## Screening crystals that contain gallium by transverse speed of sound

For 12 crystals that contain gallium, MACE-MPA-0 calculations in MACE 0.3.16 determine the transverse speed of sound one crystal at a time until one matches 2.14 km/s within 0.07 km/s.

Earlier calculations give the mean nearest-neighbour distance of each candidate, listed below.

| candidate | mean nearest-neighbour distance (Å) |
|---|---|
| Al2Ga4Sb2AsP3 (Cm) | 2.446 |
| Ga3SbP2 (P3m1) | 2.419 |
| Y2GaInN4 (Pm) | 2.123 |
| Ga2In4As3P3 (Cm) | 2.527 |
| AlGaInSb2As (C2) | 2.602 |
| GaAlAs2 (P-4m2) | 2.478 |
| AlGa2As3 (P3m1) | 2.479 |
| AlGaInSb3 (P-4m2) | 2.721 |
| GaTlTeSe (C2) | 2.718 |
| GaN (zinc blende) | 1.965 |
| GaIn10Sn (C2) | 3.268 |
| GaIn3As3N (Pmm2) | 2.454 |

For crystals that contain gallium, earlier results link a larger mean nearest-neighbour distance to a lower transverse speed of sound in most cases, and the choice of the next candidate follows this trend.

GaIn10Sn comes first and gives a transverse speed of sound of 0.58 km/s. To raise the value, the next candidate is GaTlTeSe, with a smaller mean nearest-neighbour distance of 2.718 Å. It gives 1.15 km/s. That is too low, so the next candidate has a smaller mean nearest-neighbour distance: Ga3SbP2, at 2.419 Å. It gives 2.64 km/s. The last two results, joined by a straight line, point to a mean nearest-neighbour distance of about 2.519 Å. Of the candidates left, Ga2In4As3P3 lies closest with 2.527 Å. It gives 2.37 km/s. A linear estimate from the last two results places the target near a mean nearest-neighbour distance of 2.619 Å. The closest remaining candidate is AlGaInSb2As, at 2.602 Å, which yields 2.18 km/s. That matches the target of 2.14 km/s within the tolerance, and the search ends after five runs.